Search for the biaxial strain in the (001) plane that brings the density of InSb3Te4Se2 (Cm) to 6.46 g/cm³, within 0.01 g/cm³, using PBE+D3(BJ) calculations in VASP 6.6.1. Only -3.6, -2.4, -1.2 and 0 % can be run, and nothing else is available.

First run at -1.2 %: 6.52 g/cm³. 0 % next, because the value is too high and stretching a crystal usually lowers its density. Result: 6.46 g/cm³. Inside the tolerance, so search finished. Total: two runs.